**The minimum direct gap of MgO (rock salt) as a function of biaxial strain in the (001) plane**

A series of PBEsol calculations in Quantum ESPRESSO was undertaken to establish the biaxial strain in the (001) plane at which the minimum direct gap of MgO (rock salt) lies within 0.008 eV of 4.791 eV. The runs are restricted to -1.5, -1, -0.5 and 0 %, and no other settings are available.

The initial run was made at −1 % and produced 4.744 eV. To determine the direction of change, given that the value is too low, a second run was made at 0 %. It produced 4.634 eV.

A linear estimate from the last two results places the target at about −1.43 %. The run was made at −1.5 %, the closest setting available, and yielded 4.796 eV. This value agrees with the target of 4.791 eV within the tolerance, and the search ends here.